This entry records a search among 14 films that contain germanium for an ionisation energy of 4.32 eV, within 0.10 eV. I run PBEsol in the unnamed code for one candidate at a time.

Below is the mean nearest-neighbour distance of each candidate, taken from earlier calculations.

| candidate | crystal structure | film | mean nearest-neighbour distance (Å) |
|---|---|---|---|
| ZrGeO4(010) | Cmmm | 10.0 Å | 1.94 |
| GeSn5C4(11-20) | R3m | 3.7 Å | 2.12 |
| Sc2GeTe3Se(010) | Imm2 | 8.7 Å | 2.69 |
| Cu2GeS3(100) | Imm2 | 7.5 Å | 2.21 |
| GeTe(001) | P4/nmm | 4.4 Å | 2.76 |
| GeSn3C2(11-20) | P3m1 | 7.5 Å | 2.23 |
| ZnCd3Ge4N8(010) | – | 14 Å, Zn at the surface | 1.92 |
| Ag2HgGeSe4(100) | I-42m | 11.8 Å | 2.44 |
| Zn2GeSnAs4(100) | I-4 | 8.6 Å | 2.45 |
| MgGeO3(10-11) | R-3 | 12.3 Å | 1.87 |
| Al2Ga2GeO8(001) | C2/m | 7.6 Å | 1.82 |
| Ca2Ge3O8(110) | C2/m | 5.1 Å | 1.84 |
| CdGeAs2(110) | – | 8 Å, As at the surface | 2.46 |
| ZrGe2O6(10-11) | – | 12 Å, O at the surface | 1.88 |

For films that contain germanium, earlier results suggest that the ionisation energy is mostly lower when the mean nearest-neighbour distance is larger. I pick the next candidate with this in mind.

My first calculation is for Cu2GeS3(100). The result is 5.17 eV. That is too high, so I take a crystal with a larger mean nearest-neighbour distance: CdGeAs2(110), with 2.46 Å. It gives 4.98 eV. Too high, so I move to a larger mean nearest-neighbour distance and pick Sc2GeTe3Se(010) (2.69 Å). The result is 4.50 eV. The result is too high. Next is GeTe(001), whose mean nearest-neighbour distance is larger at 2.76 Å, and it gives 4.37 eV. That matches the target of 4.32 eV, so the search ends here after four runs.